**Screening crystals that contain germanium for a target formation energy**

This search covers 13 crystals that contain germanium. The aim is a formation energy of −2.5358 eV/atom, within 0.0900 eV/atom, calculated with MACE-MPA-0 in MACE 0.3.16, one crystal after another. Earlier calculations give the volume per atom for each candidate, listed in the table below.

| candidate | structure | volume per atom (Å³) |
|---|---|---|
| SiGe3C2S2O2 | P1 | 17.32 |
| Ge2Bi2Se5 | Cm | 28.88 |
| MgGeAsP | P-4 | 23.90 |
| Si3Ge5Sn2 | C2 | 24.33 |
| Co2Ni2SiGe3 | P1 | 13.11 |
| MgGeN2 | Pna2_1 | 12.20 |
| HfCo2Ge | P4/mmm | 13.99 |
| YInSiGeO7 | P1 | 13.41 |
| Zr2Si2GeSnN8 | Pm | 14.02 |
| Ge4SN4O | Cm | 14.82 |
| La2AlPt4Si2Ge | P4mm | 19.23 |
| PtIr3Si2Ge2 | Amm2 | 14.53 |
| HfSi2GeO8 | Pmmm | 9.65 |

Within crystals that contain germanium, earlier results show that a larger volume per atom mostly means a higher formation energy. The search relies on this rule for these crystals only.

First candidate: Si3Ge5Sn2. Its formation energy comes out at 0.0639 eV/atom. Too high. We pick HfSi2GeO8 with a smaller volume per atom of 9.65 Å³ and obtain −2.5950 eV/atom. That matches −2.5358 eV/atom, and the search ends with this crystal after two runs.